At which pressure does the minimum direct gap of Rb2S (antifluorite) come to 3.064 eV, within 0.020 eV? I used PBEsol calculations in GPAW to find out. Only the settings 0, 2, 4 and 6 GPa are open to calculation here.

My first run was at 0 GPa, and the result is 2.438 eV. My first run used a setting at one end of the range, and its value came out too low. That leaves only the settings on one side, so I ran 2 GPa next. It gives 2.759 eV. Drawing a straight line through the last two points puts the target at about 3.9 GPa. At 4 GPa, the closest available setting, the result is 3.013 eV.

Not yet far enough, though in the right direction. At 6 GPa the result is 3.069 eV. With this result the search is finished, after four runs in total. From an interpolation between the runs, I estimate that exactly 3.064 eV is reached near 5.82 GPa.